## Matching a required formation energy within crystals that contain gallium

We calculate the formation energy of 12 crystals that contain gallium one by one with PBE in Quantum ESPRESSO until one lands within 0.080 eV/atom of -1.290 eV/atom.

The following table gives the volume per atom of the candidates, taken from earlier calculations.

| candidate | structure | volume per atom (Å³) |
|---|---|---|
| Ga3InCu4O8 | P-3m1 | 12.0 |
| Ga3AlN4 | Cm | 11.5 |
| Sc2GaIn3N6 | P4mm | 12.0 |
| LiGa2 | fluorite | 17.9 |
| Sc3AlGaN5 | Imm2 | 10.6 |
| ScGa2InO6 | R3 | 11.2 |
| Sc2GaInSe6 | R3 | 24.6 |
| Sc3Ga3WO12 | R3 | 11.2 |
| ZnGaHgAs2 | P2/m | 22.2 |
| Ga5As2P3 | R3m | 22.0 |
| YAl2Ga4SbN8 | I-4m2 | 13.1 |
| GaSb | wurtzite | 29.9 |

Within crystals that contain gallium, a larger volume per atom mostly means a higher formation energy, as earlier results show. This trend steers the selection.

The first candidate is GaSb, with a formation energy of -0.152 eV/atom. To bring the value down, we pick a crystal with a smaller volume per atom, Ga5As2P3 at 22.0 Å³. It gives -0.389 eV/atom. That is too high, so the next candidate has a smaller volume per atom: YAl2Ga4SbN8, at 13.1 Å³. It gives -0.459 eV/atom. Too high. The next choice is Sc3AlGaN5, with a smaller volume per atom of 10.6 Å³, and it returns -1.336 eV/atom. This crystal fits the target of -1.290 eV/atom, and the search stops here.